How the strain along [11-20] under uniaxial stress can be chosen to give Nb5N6 (P6_3/mcm) a set density

The question for Nb5N6 (P6_3/mcm) is this: at which strain along [11-20] under uniaxial stress does its density come to 7.520 g/cm³, within 0.007 g/cm³? Calculations with PBEsol in Quantum ESPRESSO 7.5 will tell us. We should keep in mind that runs are possible only at 0, +1.2, +2.4 and +3.6 %.

Our first run is made at 0 % and returns 7.608 g/cm³. So far the result is too high. Physics tells us that stretching a crystal usually lowers its density, and following that hint we move to +1.2 %, where the value comes out at 7.563 g/cm³. A linear estimate from the last two runs places the target near +2.3 %. The nearest setting we can use is +2.4 %, and there the calculation gives 7.517 g/cm³. Since this is within the tolerance of the target, the search ends at this point.